This memo tracks a search through 15 crystals that contain tantalum for a maximum atomic spin moment of 2.3 μB, within 0.1 μB. Each candidate is run separately with PBEsol in FLEUR MaX-R8.1. We already have the density of states near the Fermi level of every candidate from earlier calculations. The table sums it up.

```
candidate           DOS within 0.2 eV of the Fermi level (states/eV per atom)
TaCo6SiGe (P-6)                                                          1.11
TaCrN2 (P4/mmm)                                                          0.43
Ta2CrN3 (P-62m)                                                          0.31
TaCo (WC type)                                                           1.36
Ti2TaW (F-43m)                                                           1.76
Ba2TaFeO6 (P4/mmm)                                                       0.24
TaMnB2 (Amm2)                                                            0.54
TaVN2 (P4/mmm)                                                           0.70
TaNb2CrN4 (R-3m)                                                         0.47
TaVP2 (P4/mmm)                                                           0.94
TaCo7 (P4/mmm)                                                           1.02
TaMnSi (P-62m)                                                           0.60
Ta2CoRu (P4/mmm)                                                         1.12
TaCoW2 (F-43m)                                                           0.79
TaMn2Al (Heusler)                                                        0.76
```

Earlier results for crystals that contain tantalum show that a higher density of states near the Fermi level mostly goes with a smaller maximum atomic spin moment. We use that to guide the choice. For the first candidate, Ta2CoRu, the maximum atomic spin moment is 1.0 μB. Below target, so on to TaMnB2, where the density of states near the Fermi level is lower (0.54 states/eV per atom). It gives 1.7 μB. Too low. Next is Ba2TaFeO6, whose density of states near the Fermi level is lower at 0.24 states/eV per atom, and it gives 3.4 μB. The straight line through the two most recent results hits the target at about 0.43 states/eV per atom in density of states near the Fermi level. Nearest remaining is TaCrN2, at 0.43 states/eV per atom, giving 2.3 μB. This crystal fits the requirement, which wraps up the search after four runs.